The aim is to find which of 8 films that contain tantalum has an ionisation energy of 4.0 eV, within 0.1 eV. The ionisation energy is calculated with LDA in GPAW, one candidate at a time. All structures had been relaxed with PBEsol before these calculations. Each candidate's band gap, as obtained in earlier calculations, is given in the table.

```
candidate       crystal structure                    film  band gap (eV)
ScTaO4(001)                  P2/c                  10.2 Å           3.23
TaAgO3(11-20)                R-3c                  10.9 Å           1.73
Li4TaAlO6(010)               Amm2                  15.5 Å           3.09
Ti3Ta2O10(001)                  –  7 Å, Ta at the surface           0.18
MgTaNbO6(101)             P-42_1m                   8.4 Å           2.80
BaTa2O6(100)                 Pbam                   9.1 Å           2.69
Ta2O5(110)                   Cmmm                  11.1 Å           2.33
TaAlO4(100)                  C2/m                  11.6 Å           3.71
```

For films that contain tantalum, earlier results show band gaps and ionisation energies rising together in most cases, and the choice of candidates follows this.

The ionisation energy of Li4TaAlO6(010), the first candidate, comes out as 5.4 eV. This is too high, so a crystal with a smaller band gap is next: TaAgO3(11-20), at 1.73 eV. It gives 6.0 eV. The result for TaAgO3(11-20) runs against the rule of thumb and away from the target, showing that more than the band gap counts. The search goes on. Since the value exceeds the target, Ti3Ta2O10(001) follows, with a smaller band gap (0.18 eV) and a result of 4.0 eV. This is within tolerance of the target, 4.0 eV, so this crystal is the one sought. The search took three runs.